**Picking a crystal from crystals that contain tellurium by its band gap**

This search aims to find which of 12 crystals that contain tellurium reaches a band gap of 1.332 eV, to within 0.070 eV. The calculations use GLLB-SC in GPAW 26.7.0, one crystal after another. The structures themselves were not optimized in this step but had already been relaxed with PBEsol.

For every candidate, the mean atomic mass is known in advance and given in the following table.

\begin{tabular}{lrr}
\hline
candidate & structure & mean atomic mass (u) \\
\hline
GePbBi2Te5 & P1 & 148.42 \\
ZnBeTeS & Cm & 58.51 \\
Mg2Cd4Te3Se3 & P3m1 & 93.16 \\
SnPb3Te2Se2 & C2/m & 144.18 \\
BaTeSe & Fmmm & 114.63 \\
InTlTe2 & I4/mcm & 143.60 \\
Cd6Te2Se3S & Cm & 99.89 \\
KTe & P-62m & 83.35 \\
Zn3Te2S & P3m1 & 80.57 \\
Mg3Zn2CdTe6 & Cm & 90.14 \\
Pb3Te2Se & Immm & 159.30 \\
Mg2Zn2Te2SeS & Pm & 68.20 \\
\hline
\end{tabular}

Among crystals that contain tellurium, the mean atomic mass and the band gap tend to move in opposite directions in earlier results, so a higher mean atomic mass points to a smaller band gap. This helps decide where to look.

1. To start with, InTlTe2 is calculated and gives 0.647 eV.
2. That is too low, so the next candidate should have a lower mean atomic mass: BaTeSe, with 114.63 u. It gives 1.135 eV.
3. A linear estimate places the target at a mean atomic mass of around 102.94 u, so the next candidate is Cd6Te2Se3S, whose mean atomic mass is 99.89 u. It gives 1.327 eV.

At 1.327 eV, Cd6Te2Se3S hits the target, and it took three runs to find it.